Question: which of 12 crystals of two elements has a density of 5.1 g/cm³, within 0.1 g/cm³? The density is calculated for one candidate at a time with TPSS in VASP.

Already available for all candidates is the mean atomic mass, shown below.

```json
[
  {"candidate": "BAs (zinc blende)", "mean atomic mass (u)": 42.87},
  {"candidate": "InSe (CsCl type)", "mean atomic mass (u)": 96.90},
  {"candidate": "AgI (wurtzite)", "mean atomic mass (u)": 117.39},
  {"candidate": "CdSe (zinc blende)", "mean atomic mass (u)": 95.69},
  {"candidate": "PbSe (rock salt)", "mean atomic mass (u)": 143.09},
  {"candidate": "CuO (zinc blende)", "mean atomic mass (u)": 39.77},
  {"candidate": "GaTl (rock salt)", "mean atomic mass (u)": 137.05},
  {"candidate": "NdTe (rock salt)", "mean atomic mass (u)": 135.92},
  {"candidate": "TaN (WC type)", "mean atomic mass (u)": 97.48},
  {"candidate": "EuO2 (fluorite)", "mean atomic mass (u)": 61.32},
  {"candidate": "SnTe (CsCl type)", "mean atomic mass (u)": 123.16},
  {"candidate": "BaHg (CsCl type)", "mean atomic mass (u)": 168.96}
]
```

Among crystals of two elements, a higher mean atomic mass has mostly gone with a higher density in earlier results, and the search uses this as a guide. Starting with BaHg gives a density of 7.7 g/cm³. That is too high, so a crystal with a lower mean atomic mass is next: SnTe, with a mean atomic mass of 123.16 u. It gives 7.3 g/cm³. Too high. Moving to a lower mean atomic mass, the next candidate is CdSe (95.69 u), which gives 5.3 g/cm³. With the result too high, the search moves to BAs, whose mean atomic mass is 42.87 u, a lower value. It yields 5.1 g/cm³. Result within tolerance: BAs, with 5.1 g/cm³. Runs made: four runs.